## Progress on finding the pressure that gives NiCu (R-3m) the wanted density

Using PET-MAD-S 1.6 in UPET, we searched for the pressure that brings the density of NiCu (R-3m) to 9.55 g/cm³, with a tolerance of 0.02 g/cm³. Only the settings 0, 2, 4 and 6 GPa were available for runs, and no values between them have been computed.

At 4 GPa, the first calculation returned 9.59 g/cm³. Since pressure raises the density, and the value found so far was too high, the search shifted to 0 GPa, where the result was 9.39 g/cm³. The results at 0 GPa and 4 GPa lie on either side of the target, so we continued at 2 GPa, between them, obtaining 9.49 g/cm³. The settings 2 GPa and 4 GPa are neighbours, and the target of 9.55 g/cm³ lies between their results, yet both miss it by more than the tolerance allows. The closest result came from 4 GPa, at 9.59 g/cm³, and a linear interpolation suggests the target would be reached at about 3.2 GPa.